### Screening crystals with the Heusler structure that contain palladium for a chosen minimum optical phonon frequency

We have 11 crystals with the Heusler structure that contain palladium, and we want the one whose minimum optical phonon frequency comes to 123.1 cm⁻¹, give or take 3.0 cm⁻¹. Each candidate gets its own PBEsol calculation in VASP 6.6.1.

We start from what earlier calculations tell us about the mean nearest-neighbour distance of each candidate:

| candidate | mean nearest-neighbour distance (Å) |
|---|---|
| AgPd2Ru | 2.697 |
| Li2CdPd | 2.666 |
| LiPd2Si | 2.544 |
| ZrAlPd2 | 2.765 |
| HfGaPd2 | 2.743 |
| LiHfPd2 | 2.726 |
| Cu2PdSn | 2.659 |
| YPd2Sn | 2.898 |
| LiCdPd2 | 2.699 |
| LuPd2Sb | 2.879 |
| MgZn2Pd | 2.674 |

Among crystals with the Heusler structure that contain palladium, earlier results show that a larger mean nearest-neighbour distance mostly comes with a lower minimum optical phonon frequency. This guides which candidate we try next.

The first candidate is LiCdPd2, which gives 130.2 cm⁻¹.

The result exceeds the target. The next choice, LiHfPd2, has a larger mean nearest-neighbour distance of 2.726 Å and gives 123.8 cm⁻¹.

This result is close enough to 123.1 cm⁻¹, which makes it the crystal we were after.